### Finding the biaxial strain in the (001) plane that gives SnO2 (rutile) a chosen volume per atom

Calculations with MACE-MPA-0 in MACE 0.3.16 are used to find out at which biaxial strain in the (001) plane the volume per atom of SnO2 (rutile) equals 12.41 Å³, within 0.03 Å³. Only the following settings are available for runs: -1.6, -0.8, 0, +0.8 and +1.6 %.

The first run, at +1.6 %, gives 12.80 Å³. Here stretching a crystal usually gives it more volume. With the value so far too high, that places the next run at 0 %, and the result there is 12.53 Å³. The linear estimate from the last two runs is about -0.71 %. The nearest setting we can use is -0.8 %, and it yields 12.41 Å³. We have reached the target of 12.41 Å³ within the tolerance, which ends the search.